**GeBr4 (P-43m): dependence of the band gap on biaxial strain in the (001) plane**

Calculations with r2SCAN+D3(BJ) in GPAW were used to find the biaxial strain in the (001) plane that brings the band gap of GeBr4 (P-43m) to 2.746 eV within 0.010 eV. Calculations are available only at 0, +1.5, +3 and +4.5 %.

A first run was made at +4.5 %. It gives 2.871 eV. A value that is too high at the very end of the range leaves only the settings on one side to be tried, and the search accordingly moved to +1.5 %, where the result was 2.742 eV. With 2.742 eV at +1.5 %, the target of 2.746 eV is reached. The search took two runs.